We look among 11 crystals of four elements for one with a band gap of 0.56 eV, within 0.05 eV. The band gap is calculated for one candidate at a time, with PBE in ABINIT 10.8.3. We used structures relaxed with PBEsol.

Below, each candidate appears with its known mean atomic mass.

```
candidate,structure,mean atomic mass (u)
LaLuAl2O6,R32,46
GaInSbAs,Pmn2_1,95
AlGa2InS6,R3,47
ScInCdO4,R3m,48
AlW6SiC4,P-6m2,101
AlIn3As2P2,Cm,73
CaHfAu2Sn4,P4/mmm,136
Ba2TaInO6,P4/mmm,67
GaInAsP,Pmn2_1,73
AlInBiP,R3m,95
YSc2InN4,I-4m2,44
```

Among crystals of four elements, those with a higher mean atomic mass mostly have a smaller band gap, according to earlier results. The search uses this trend. The search begins with AlGa2InS6, which gives 0.96 eV. Since the value is too high, we try Ba2TaInO6. Its mean atomic mass of 67 u is higher. The result is 0.63 eV. This is too high, so a crystal with a higher mean atomic mass is next: AlIn3As2P2, with 73 u. It gives 0.57 eV. It meets the target within the tolerance. The search ends after three runs.